## Share of Re replaced by V needed for a target density of AlRe3 (Fm-3m)

Task: set the share of Re replaced by V so that the density of AlRe3 (Fm-3m) is 6.0 g/cm³, within 0.6 g/cm³. Method: LDA. Program: VASP 6.6.1. The available settings are 0, 33.3, 66.7 and 100 %. No other setting can be run.

Run 1 is at 0 %. It gives 17.2 g/cm³.

Run 1 was at an end of the available range. The value was too high. The search continues on the one remaining side. Setting 33.3 % gives 13.6 g/cm³.

Right direction, too short a step. Next run further on, at 66.7 %: 9.8 g/cm³.

The last step went the right way, but not far enough. The next run is at 100 %. It gives 5.7 g/cm³.

This matches 6.0 g/cm³ within the tolerance. The search stops after four runs.